### Finding a crystal with a given volume per atom among crystals of space group I-42m

Calculations with SevenNet-l3i5 in SevenNet 0.13.0 were used to find, among 9 crystals of space group I-42m, one whose volume per atom is 19.317 Å³, within 0.300 Å³. One candidate was calculated at a time.

Below, each candidate is given with its mean atomic mass, which was known in advance.

| candidate | mean atomic mass (u) |
|---|---|
| CsLaSn2O6 | 60.52 |
| Ce4Fe2IrRuSi4 | 89.82 |
| LiLaSn2O6 | 47.93 |
| NaLaSn2O6 | 49.53 |
| LaLuSc2O6 | 49.98 |
| KLaSn2O6 | 51.14 |
| RbLaSn2O6 | 55.78 |
| SrHfAl2O6 | 41.61 |
| Zr3HfS8 | 59.05 |

Earlier results for crystals of space group I-42m show that those with a higher mean atomic mass mostly have a larger volume per atom, and this was used to guide the choice of candidates. A value of 10.297 Å³ was obtained for SrHfAl2O6, the first candidate. Too low a result was obtained, and the next candidate, Ce4Fe2IrRuSi4, was picked for its higher mean atomic mass of 89.82 u. Its result is 19.179 Å³. The tolerance is met, so this is the crystal that was being looked for.